The task: find the pressure at which Si2C3 (R3m) has a volume per atom of 9.119 Å³, within 0.020 Å³. We use r2SCAN in VASP for each run. Pick from 0, 3, 6, 9 and 12 GPa. Those are the only settings we can run.

The first try is at 0 GPa, and it gives 9.357 Å³.
With the value too high, we look to what we know: pressure lowers the volume per atom. This points to 3 GPa, which gives 9.228 Å³.
A straight line through the last two runs reaches the target at about 5.5 GPa. The nearest available setting is 6 GPa. It gives 9.110 Å³.
That falls within the tolerance. We are done after three runs.